I looked for a crystal among 12 crystals that contain iron with a net spin moment per atom of 0.462 μB, give or take 0.070 μB. Each candidate was calculated in turn with PBEsol in GPAW 26.7.0. The table below gives the density of states near the Fermi level of each candidate, taken from earlier calculations.

| candidate | DOS within 0.2 eV of the Fermi level (states/eV per atom) |
|---|---|
| Fe3RuSn4 (R3) | 1.0 |
| Mn2FeNi (P4/mmm) | 1.0 |
| Fe2Pt (R32) | 1.1 |
| FeCo3B4 (Cm) | 0.5 |
| Fe3Pt2Re3 (Amm2) | 0.8 |
| FeNi (CsCl type) | 1.6 |
| Fe6PdPt (P4/mmm) | 1.1 |
| CrFeSi2 (P2_1) | 0.9 |
| NaFeBi2O6 (R3) | 0.3 |
| Fe3CoPt3 (Cm) | 1.0 |
| GaFe2Co (Heusler) | 1.1 |
| MnFeNiPt (P4/mmm) | 1.2 |

For crystals that contain iron, earlier results point to a pattern: a higher density of states near the Fermi level usually comes with a larger net spin moment per atom. That is what I went by here.

The first candidate is FeCo3B4, and its net spin moment per atom comes out as 0.076 μB. Below the target, so I went to a higher density of states near the Fermi level. Fe3Pt2Re3 (0.8 states/eV per atom) gives 0.419 μB. That is close enough to 0.462 μB, so the search ends with this crystal.